### Ba2TaBiO6 (R-3): finding the biaxial strain in the (0001) plane that gives a chosen band gap

We want to find the biaxial strain in the (0001) plane at which Ba2TaBiO6 (R-3) has a band gap of 2.34 eV, allowing a tolerance of 0.01 eV. The calculations use PBEsol in GPAW. The crystal structures used here had been relaxed beforehand with PBE. The calculations are restricted to the following settings: -3, -2, -1 and 0 %.

Starting at −1 %, we obtain 2.47 eV. This is too high, and a single run does not show which way to go. A second run at −2 % gives 2.42 eV. A straight line through the last two runs reaches the target at about −3.6 %. The nearest available setting is −3 %, which gives 2.35 eV. The result is close enough to the target of 2.34 eV, and the search stops after three runs.